**Searching crystals of four elements for a chosen shear modulus**

We're looking among 13 crystals of four elements for one with a shear modulus of 15.34 GPa, give or take 2.00 GPa. Each candidate is calculated with SevenNet-l3i5+D3(BJ) in SevenNet, one after the other.

So before starting, here is the formation energy of each candidate, as found in earlier calculations.

```
candidate    structure  formation energy (eV/atom)
SbAsTe2S          C2/m                     -0.1363
LaY2ScO6            R3                     -3.5642
ScZnTlO4           R3m                     -1.9097
In2SiGeO7           Cm                     -1.9997
TiZn2PbO6           R3                     -1.7314
WMoSe2S2         P-6m2                     -0.7860
LaAgTeO           P3m1                     -1.5286
In2Cd3SnO8          Cm                     -1.3459
Ga4TeSe2S         P3m1                     -0.5057
Ba3HfSn2O9       P-3m1                     -2.7226
Y2GaInN4         P-42m                     -0.8362
Li2MgSb2O7      I4/mmm                     -1.7398
Bi5SbTe5Se4         Cm                     -0.2915
```

So for crystals of four elements, the earlier results suggest a rule: when the formation energy is higher, the shear modulus is mostly lower. We use that to pick candidates. We start with Li2MgSb2O7, and its shear modulus comes out at 69.31 GPa. Too high. We go to a higher formation energy and take SbAsTe2S, whose formation energy is -0.1363 eV/atom. That gives 15.74 GPa. That is within the tolerance, so this crystal is the one we were looking for, found after two runs.